# Matching a target volume per atom within crystals of three elements

The aim is to find, among 11 crystals of three elements, a crystal with a volume per atom of 14.5 Å³, to within 0.5 Å³. Each candidate is calculated in turn with SevenNet-0 in SevenNet.

The mean atomic mass is already known for each candidate, as listed below.

```
candidate                  mean atomic mass (u)
ZnBeO2 (I-42d)                            26.60
YMn2O4 (C2/c)                             37.54
MgZnS2 (P4/mmm)                           38.45
MnNi2Pt (P2/m)                            91.85
GePbSe4 (Cmmm)                            99.29
ZrCoP2 (P4/nmm)                           53.03
Y3AlO6 (Cmc2_1)                           38.97
SrRuO3 (cubic perovskite)                 47.34
Ni3IrSi2 (P-3m1)                          70.74
Ga3InAs4 (Pm)                             77.96
NaNbO3 (P4/mbm)                           32.78
```

Among crystals of three elements, a higher mean atomic mass has mostly gone with a larger volume per atom in earlier results. This guides which candidate I try next. I start with YMn2O4, which gives 13.4 Å³. Too low. I pick Y3AlO6, with a higher mean atomic mass of 38.97 u, and get 13.4 Å³. That is too low, so I turn to a crystal with a higher mean atomic mass: SrRuO3, at 47.34 u. It gives 12.6 Å³. Contrary to the rule of thumb, the result for SrRuO3 drifted away from the target. The mean atomic mass is not the only factor. Since the value falls short, I move to a higher mean atomic mass and choose ZrCoP2 (53.03 u). The result is 14.5 Å³. The result is close enough to 14.5 Å³. I take this crystal as the answer.